Runs with mBJ in VASP 6.6.1 are made on 9 crystals that contain magnesium, one candidate at a time, to find one with a minimum direct gap of 1.71 eV to within 0.10 eV. The crystal structures had been relaxed beforehand with r2SCAN. Each candidate's mean atomic mass is already on hand and is given in the table below.

| candidate | mean atomic mass (u) |
|---|---|
| MgGaInO4 (R3m) | 39.0 |
| Y2Mg3Sb4 (P-43m) | 82.0 |
| Y2Mg3Bi4 (P-43m) | 120.7 |
| MgZn2S3 (R3m) | 41.9 |
| Mg7ZnO8 (P2/m) | 22.7 |
| Mg3Zn3In4N8 (C2) | 46.7 |
| MgZn4CdO6 (Cm) | 41.2 |
| LaYMgO4 (I4mm) | 45.2 |
| MgSnS3 (Cm) | 47.8 |

Previous results suggest that, for crystals that contain magnesium, the minimum direct gap is mostly smaller where the mean atomic mass is higher. Candidates are picked with this in mind.

A first run on MgZn2S3 returns a minimum direct gap of 4.00 eV. As the result is above the target, the next candidate should have a higher mean atomic mass. MgSnS3, at 47.8 u, comes out at 1.61 eV. That matches the target of 1.71 eV. Search closed after two runs.